We look among 12 crystals of three elements for a volume per atom of 10.1 Å³ within 1.0 Å³, calculating one candidate after another with MACE-MPA-0 in MACE. Each candidate's mean atomic mass is known beforehand and given below.

\begin{tabular}{lr}
\hline
candidate & mean atomic mass (u) \\
\hline
HfSn3Te8 (R-3m) & 130 \\
LiInSe2 (I4\_1/amd) & 70 \\
ZrCu2Au (Heusler) & 104 \\
Al2CoNi (P2/m) & 43 \\
ScInN2 (P4/nmm) & 47 \\
Au3Pt3Mo2 (P4mm) & 171 \\
Pd5Pt3Si4 (P3m1) & 102 \\
ScGaO3 (Pnma) & 33 \\
Si3Ge3N8 (R3) & 30 \\
Ba2TeO (P3m1) & 105 \\
CrGaF5 (Immm) & 31 \\
Ge3N2O3 (Cmc2\_1) & 37 \\
\hline
\end{tabular}

Earlier results for crystals of three elements show that those with a higher mean atomic mass mostly have a larger volume per atom. This guides the choice.

For ScInN2, tried first, the volume per atom comes out at 12.3 Å³. Above the target, so a lower mean atomic mass is needed: Ge3N2O3, at 37 u, gives 11.3 Å³. To come down, the search turns to a lower mean atomic mass: CrGaF5 (mean atomic mass 31 u) yields 13.6 Å³. CrGaF5 moves away from the target, so mean atomic mass is not the only factor. Continuing. To come down, the search turns to a lower mean atomic mass: Si3Ge3N8 (mean atomic mass 30 u) yields 10.7 Å³. This matches 10.1 Å³ within the tolerance, so this crystal is the one looked for.